Here the question is which of 10 crystals that contain palladium reaches a volume per atom of 13.495 Å³ within 0.300 Å³, answered by calculating one candidate at a time with PET-OMat-S in UPET. Each candidate's mean atomic mass, known before the search, is shown below.

```
candidate	mean atomic mass (u)
MnFeNi3Pd3 (Pmm2)	75.8
BaNiPdAs2 (P2_1/m)	90.5
Zn2AuPdGe2 (R3m)	96.6
CrPdO2 (R-3m)	47.6
In3Ni2Cu3Pd4 (P3m1)	89.8
CoPd (P-3m1)	82.7
In3Pd5 (Pbam)	109.6
NiPd3Pt2Si3 (Pm)	94.7
Ni3PdSi2 (P-3m1)	56.4
Au3Pd3Sn2 (Pmm2)	143.4
```

In earlier results for crystals that contain palladium, a higher mean atomic mass usually came with a larger volume per atom. Candidates were selected with this in mind.

1. For In3Pd5, the first candidate, the result is 17.236 Å³.
2. Too high. A crystal with a lower mean atomic mass is chosen, CoPd (82.7 u), and gives 13.293 Å³.

This matches 13.495 Å³ within the tolerance, and the search ends with this crystal.